Locating the strain along [001] under uniaxial stress at which ZrNbCN (P4/mmm) attains a given volume per atom

We seek the strain along [001] under uniaxial stress at which the volume per atom of ZrNbCN (P4/mmm) equals 11.411 Å³ to within 0.006 Å³. The calculations use PBEsol as implemented in VASP. Runs are limited to -1.5, -1, -0.5 and 0 %, and no intermediate settings are available.

Starting at −0.5 %, we obtain 11.453 Å³. Physically, stretching a crystal usually gives it more volume. As the value so far is too high, the next run was made with −1.5 %, which yields 11.372 Å³. From the last two runs, a linear estimate puts the target at roughly −1.02 %. The run at −1 %, the nearest available setting, gives 11.413 Å³. The result is within the tolerance of the target value, so no further runs are needed.